Which of 10 films with (010) faces that contain cobalt has a surface energy of 2.180 J/m², within 0.070 J/m²? The surface energy is calculated with PBE in Quantum ESPRESSO, one candidate at a time.

Each candidate's mean nearest-neighbour distance, taken from earlier calculations, is listed below.

\begin{tabular}{lrrr}
\hline
candidate & crystal structure & film & mean nearest-neighbour distance (Å) \\
\hline
CoCuSiGe(010) & Pmn2\_1 & 16.9 Å & 2.3381 \\
CoNiSiGe(010) & Pmn2\_1 & 15.9 Å & 2.3145 \\
CoAuSe4(010) & P2\_1/c & 6.0 Å & 2.4168 \\
Zr2CoP(010) & P2\_1/m & 7.3 Å & 2.4152 \\
YCoC2(010) & Amm2 & 6.8 Å & 1.7942 \\
CoNiCu(010) & Imm2 & 9.0 Å & 2.4510 \\
CoSbS(010) & Pmn2\_1 & 9.7 Å & 2.3039 \\
FeCoB2(010) & Pmc2\_1 & 11.8 Å & 1.9282 \\
MnFeCo2(010) & Immm & 8.1 Å & 2.4239 \\
CoNiSi2(010) & Pmc2\_1 & 11.7 Å & 2.2552 \\
\hline
\end{tabular}

Among films with (010) faces that contain cobalt, a larger mean nearest-neighbour distance has mostly gone with a lower surface energy in earlier results, and the choice follows this.

The first run, for FeCoB2(010), gives 2.968 J/m².

Above the target, so a larger mean nearest-neighbour distance is needed: CoNiSi2(010), at 2.2552 Å, gives 2.938 J/m².

Too high, hence CoNiCu(010), with mean nearest-neighbour distance 2.4510 Å, which is larger. It gives 2.052 J/m².

Linear estimate from the last two results: mean nearest-neighbour distance about 2.4227 Å. Closest remaining: MnFeCo2(010) at 2.4239 Å, result 2.147 J/m².

The result meets 2.180 J/m² within the tolerance, and this crystal is the one looked for.